Finding the biaxial strain in the (001) plane that gives GaIn2As3 (I-4m2) the density we want

We now use SIESTA 5.4.2 and PBE+D3 to find out at what biaxial strain in the (001) plane the density of GaIn2As3 (I-4m2) comes to 5.177 g/cm³, allowing a tolerance of 0.010 g/cm³. Runs are possible at -3, -1.5, 0, +1.5 and +3 %, and at no other settings in between or beyond these.

The first run, at 0 %, gives 5.285 g/cm³. So far the value is too high. Since stretching a crystal usually lowers its density, the next setting to try is +1.5 %, which gives 5.214 g/cm³.

Since the last step did not go far enough, we carry on in the same direction to +3 % and obtain 5.149 g/cm³. So no available setting is close enough. The target of 5.177 g/cm³ lies between the results of the neighbouring settings +1.5 % and +3 %, both outside the tolerance. We report +3 % as the closest, with 5.149 g/cm³, and note that a straight line between the two results reaches the target at about +2.4 %.